Our target is an ionisation energy of 4.62 eV, with a tolerance of 0.07 eV. The candidates are 8 films that contain germanium. We compute their ionisation energies one by one with RPBE in SIESTA 5.4.2. Before these calculations, all structures had been relaxed with PBE.

Earlier calculations provide one number per candidate, the band gap. The table shows them.

```
candidate        crystal structure             film  band gap (eV)
Ge2N2O(010)                 Cmc2_1           11.7 Å            1.7
Ge5C(100)                     Imm2            3.8 Å            0.7
SiGeN2O(010)                    Cm            9.0 Å            1.8
GeSnN2(010)                   Ima2            7.8 Å            1.2
LiGeBO4(100)                   I-4            9.1 Å            3.4
Si3Ge2Sn(11-20)               P3m1  6.1 Å, H-capped            1.6
SiGe(11-20)                   P3m1  4.0 Å, H-capped            2.3
GeSn(110)              zinc blende  6.6 Å, H-capped            1.1
```

Earlier results give us a guide for films that contain germanium. The band gap and the ionisation energy mostly rise together in them. So a larger band gap points to a higher ionisation energy. The first candidate is Ge2N2O(010). Its ionisation energy comes out as 6.41 eV. That value is too high. A smaller band gap should help, so we try Ge5C(100) (0.7 eV). The result is 4.59 eV. That is close enough to 4.62 eV. This crystal is our answer.